### Finding a crystal with a set minimum direct gap among crystals of four elements

We searched 14 crystals of four elements for a minimum direct gap of 3.024 eV within 0.100 eV, running rSCAN in GPAW on one candidate at a time. The geometries used here came from an earlier relaxation with PBEsol.

The table gives the mean atomic mass of each candidate, known in advance.

| candidate | mean atomic mass (u) |
|---|---|
| K2InAgCl6 (Fm-3m) | 51 |
| Ca2HfSnO6 (P4/mmm) | 47 |
| KLiTa2O6 (R3) | 50 |
| AlCuSi2O6 (C2/c) | 24 |
| ZrPbBi2O6 (I-42m) | 81 |
| Ge4TeSeS2 (Cm) | 70 |
| Ba3TiAl2O8 (Cm) | 46 |
| AlGaIn2Sb4 (Pmm2) | 102 |
| LuGa2InO6 (P-3m1) | 53 |
| ScGa2InO6 (Cm) | 40 |
| AlInSbAs (Pmm2) | 85 |
| Y2AlInN4 (P3m1) | 47 |
| GaInAsP (R3m) | 73 |
| LiAgB2H8 (P3m1) | 12 |

The choice was guided by earlier results for crystals of four elements: a higher mean atomic mass mostly went with a smaller minimum direct gap.

1. The minimum direct gap of AlGaIn2Sb4, the first candidate, was 0.522 eV.
2. Since the result was too low, we chose Ge4TeSeS2, with a lower mean atomic mass of 70 u. It gave 0.449 eV.
3. Ge4TeSeS2 did not follow the rule of thumb, and its result moved away from the target. The mean atomic mass was clearly not all that mattered, and we kept going. To bring the value up, we picked AlCuSi2O6, with a lower mean atomic mass of 24 u, and obtained 3.075 eV.

This was the crystal being looked for, and the search ended there.